The task for K2Sn2O3 (I2_13) is to find the biaxial strain in the (111) plane that brings its mean nearest-neighbour distance to 2.299 Å, within 0.001 Å, using WC calculations in SIESTA. Available settings for the runs: -0.8, 0, +0.8 and +1.6 %, and no others.

The search starts at -0.8 %, which gives 2.288 Å. Because stretching a crystal usually moves its atoms apart, a value that is too low means stepping toward 0 %. Result: 2.295 Å.

Fitting a straight line to the last pair of runs points to about +0.46 %. At +0.8 %, the nearest setting on offer, the result is 2.299 Å. Close enough to 2.299 Å. Done after three runs.